## Search over biaxial strain in the (110) plane for a target density in RbCl (CsCl type)

For RbCl (CsCl type), we vary the biaxial strain in the (110) plane until the density matches 3.300 g/cm³ within 0.010 g/cm³. All runs use rSCAN in GPAW. The available settings are limited to -2.4, -1.2, 0, +1.2 and +2.4 %.

Our starting point is -1.2 %, with a result of 3.399 g/cm³.

So far the result is too high. From physics, stretching a crystal usually lowers its density. This points to +1.2 %, and the run gives 3.296 g/cm³.

The result meets the target of 3.300 g/cm³ within the tolerance, so the search stops after two runs.